Screening crystals that contain molybdenum for a target maximum zone-centre phonon frequency without LO shift

Task: find which of 12 crystals that contain molybdenum has a maximum zone-centre phonon frequency without LO shift of 968.3 cm⁻¹, within 30.0 cm⁻¹. Maximum zone-centre phonon frequency without LO shift is calculated one candidate at a time with SevenNet-l3i5 in SevenNet. The table gives the known mean atomic mass of every candidate.

```
candidate   structure  mean atomic mass (u)
AlInMo6          Pm-3                  89.7
Mo3SiC2      P6_3/mmc                  56.7
MoTeO6           P4mm                  39.9
WMoO6            P4/n                  47.0
TiCoAuMo         P4mm                  99.9
HfNb2Mo2N5       I4mm                  62.6
Ta2MoN3         P-6m2                  83.3
Ti2WMoC4         C2/m                  52.9
TiMo3            Cmmm                  83.9
WMoO6            P2_1                  47.0
Mo4SeS7           R3m                  57.3
TaMo        CsCl type                 138.4
```

Among crystals that contain molybdenum, a higher mean atomic mass has mostly gone with a lower maximum zone-centre phonon frequency without LO shift in earlier results. The search uses this to choose candidates. Candidate one, Ta2MoN3, yields 630.6 cm⁻¹. The result is below target. Next is WMoO6 (P4/n), with a lower mean atomic mass of 47.0 u, giving 975.0 cm⁻¹. With this result inside the tolerance, this crystal is the answer. The search ends.